To identify, among 11 crystals that contain palladium, a crystal with a Debye temperature of 253.9 K to within 7.0 K, PET-MAD-S 1.6 calculations in UPET 0.3.1 are carried out for one candidate after another.

Previous calculations provide the volume per atom for all of the candidates. These values are given below.

| candidate | structure | volume per atom (Å³) |
|---|---|---|
| Pd4SiGe3 | Pm | 15.87 |
| Pd3Mo | I4/mmm | 14.83 |
| LiAgPdH2 | Cmcm | 10.78 |
| AuPdSn8 | C222 | 24.88 |
| CdPdP4 | Pc | 18.29 |
| Cs2Pd3S4 | Fmmm | 26.81 |
| PdPtSi2 | P2_1/m | 14.96 |
| BaZnPdSb2 | P4/nmm | 25.26 |
| Ti2PdPtSi4 | Pm | 14.88 |
| Li3AgPd2H4 | Amm2 | 10.28 |
| PdMoS4 | Imma | 19.23 |

In earlier results for crystals that contain palladium, the volumes per atom and Debye temperatures have mostly moved in opposite directions, a larger volume per atom usually meaning a lower Debye temperature. The selection follows this pattern.

1. The calculation for BaZnPdSb2, the first candidate, yields 210.6 K.
2. The value lies below the target, and PdMoS4, whose volume per atom of 19.23 Å³ is smaller, is tried next. The result is 256.6 K.

This is the crystal that was looked for, and no further candidates need be examined.